The question here is which pressure gives TlPbI3 (cubic perovskite) a maximum zone-centre phonon frequency without LO shift of 145 cm⁻¹, within 4 cm⁻¹, and we settled it with PET-MAD-S 1.6 calculations in UPET 0.3.1. Calculations are available only at 0, 2, 4 and 6 GPa, so the answer is limited to these settings.

At 0 GPa, the starting point, the result is 93 cm⁻¹. With the first run at an extreme setting giving too low a value, there was only one way to go, and 4 GPa was run next, giving 147 cm⁻¹. The target, 145 cm⁻¹, is thus reached within the tolerance after two runs, and the search ends.